I have 13 crystals that contain tin to choose from, and I want one with a Young's modulus of 19.2 GPa within 4.0 GPa. I compute the Young's modulus for one candidate at a time, with PET-OMat-S in UPET. Earlier calculations already provide the volume per atom of each candidate. I list these values here.

```json
[
  {"candidate": "Zr3TiAl3Sn", "structure": "Pm", "volume per atom (Å³)": 19.369},
  {"candidate": "Ge2Sn3C", "structure": "Imm2", "volume per atom (Å³)": 24.606},
  {"candidate": "CdMoSnO6", "structure": "P312", "volume per atom (Å³)": 13.308},
  {"candidate": "CsSnI2Cl", "structure": "P4/mmm", "volume per atom (Å³)": 44.942},
  {"candidate": "Hf3Nb3SnSb", "structure": "R3", "volume per atom (Å³)": 20.242},
  {"candidate": "SrAlSn", "structure": "P-6m2", "volume per atom (Å³)": 29.863},
  {"candidate": "Si11Sn", "structure": "Cm", "volume per atom (Å³)": 21.462},
  {"candidate": "Na2In3Sn3", "structure": "Pmmm", "volume per atom (Å³)": 26.632},
  {"candidate": "Mn4SnN4", "structure": "P-43m", "volume per atom (Å³)": 13.204},
  {"candidate": "Sn6TeSe2S3", "structure": "P2/m", "volume per atom (Å³)": 27.260},
  {"candidate": "RbSnBr3", "structure": "cubic perovskite", "volume per atom (Å³)": 40.587},
  {"candidate": "Y2AlSi2Sn", "structure": "C2/m", "volume per atom (Å³)": 21.263},
  {"candidate": "SnC4", "structure": "R3m", "volume per atom (Å³)": 9.451}
]
```

Earlier results for crystals that contain tin indicate that the Young's modulus tends to be lower when the volume per atom is larger, so I chose candidates with this in mind.

I started with SrAlSn. Its Young's modulus comes out as 66.8 GPa. Since the result is too high, I moved to RbSnBr3, whose volume per atom is larger at 40.587 Å³. The result is 21.6 GPa. This is the crystal I was looking for, so the search ends after two runs.